For CaCdBr4 (P2/m), find the strain along [001] under uniaxial stress at which the minimum direct gap comes to 2.993 eV within 0.005 eV. Each run is a calculation with PBE+D3(BJ) in the unnamed code. Only the following settings are available: -3, -1.5, 0, +1.5 and +3 %.

A first calculation at +3 % yields 2.951 eV. Result of the first run: too low, at an extreme setting. That leaves the settings on one side only. Next: 0 %, which gives 3.025 eV. The straight line through the last two points meets the target near +1.3 %. Next, then, is +1.5 %, with 2.991 eV. The search therefore ends here, after three runs, with a result close enough to 2.993 eV.

Each run mentioned above appears in the following table, in the order it was made.

```
strain (%),minimum direct gap (eV)
3,2.951
0,3.025
1.5,2.991
```